Target: a minimum direct gap of 1.08 eV for WMoSe2S2 (Pm), tolerance 0.01 eV. Variable: biaxial strain in the (001) plane. Calculations: r2SCAN+rVV10 in VASP 6.6.1. Structural relaxation was done separately, with r2SCAN+D3(BJ), prior to these calculations. Runs are available only at the following settings: 0, +1, +2 and +3 %.

Run 1 at +1 %: 1.17 eV. Too high. To establish the direction, the next run is at 0 %, which gives 1.26 eV. Drawing a straight line through the last two points puts the target near +2.0 %. The run at +2 %, the closest available setting, gives 1.08 eV. This satisfies the tolerance, so no further runs are needed. Total: three runs.

All runs described above are listed below in the order in which they were made.

```
strain (%)  minimum direct gap (eV)
1                              1.17
0                              1.26
2                              1.08
```